### On the biaxial strain in the (0001) plane required for a given minimum direct gap of AlAuO2 (P6_3/mmc)

For AlAuO2 (P6_3/mmc), the biaxial strain in the (0001) plane is sought at which the minimum direct gap equals 1.915 eV within a tolerance of 0.005 eV. The calculations are done with PBE+D3 in Quantum ESPRESSO. The crystal structures had been relaxed with PBEsol before these calculations. Only the settings -1, -0.5, 0, +0.5 and +1 % are available for the runs.

A first run is made at 0 %. It gives 1.863 eV. The value is too low, but the direction in which to move is not yet known. A second run is therefore made at +1 %, giving 1.914 eV. This result is acceptable within the tolerance, which ends the search.